For EuO (rock salt), the bulk modulus is to be brought to 66 GPa, within 1 GPa, by choice of share of Eu replaced by Ba. Each run is a calculation with MACE-MPA-0 in MACE. Admissible settings: 0, 25, 50, 75 and 100 %. No intermediate values can be computed.

The search begins at 50 %, where the value is 74 GPa. Too high. To find the direction, a second run follows at 25 %, with the result 77 GPa.

Since the last step increased the distance to the target, 75 % is tried next. The result is 70 GPa. The last step went the right way but not far enough, so the next run is at 100 %, further on. It gives 64 GPa. The search ends without a match. The neighbouring settings 75 % and 100 % give results on either side of 66 GPa, and both lie outside the tolerance. The nearer of the two is 100 % (64 GPa). Linear interpolation places the target at about 92 %.